## The minimum direct gap across crystals that contain nitrogen and the search for a match

We searched 13 crystals that contain nitrogen for a minimum direct gap of 1.0 eV (within 0.1 eV). The minimum direct gap of each candidate was computed in turn with PW91 in GPAW 26.7.0. The geometries used throughout were relaxed beforehand with PBEsol, a different method from the one used for the properties. For guidance we list the known mean atomic mass of each candidate:

```
candidate   structure  mean atomic mass (u)
Zr3Si3N8           C2                 33.57
GaAlN2             Pm                 31.18
AlGa2In3N6       P3m1                 49.58
TaNO             C2/m                 70.32
ScAlInN3         I4mm                 38.13
AlGa7N8          P3m1                 39.19
CaInTlN2           Cm                 77.46
Si2N2O         Cmc2_1                 20.04
AlIn5N6          P31m                 57.09
Si5GeN8           I-4                 23.22
Hf2N2O         Cmc2_1                 80.20
Al3PN2         Cmc2_1                 23.32
Si3Ge3N8           C2                 29.59
```

For crystals that contain nitrogen, earlier results indicate that the minimum direct gap is mostly smaller where the mean atomic mass is higher. We rely on this when choosing candidates.

1. The first candidate is AlGa2In3N6, with a minimum direct gap of 0.2 eV.
2. To bring the result up, we pick a crystal with a lower mean atomic mass, namely ScAlInN3 (38.13 u), and obtain 1.0 eV.

This is within the tolerance of the target value, so this crystal is the one we were looking for, found after two runs.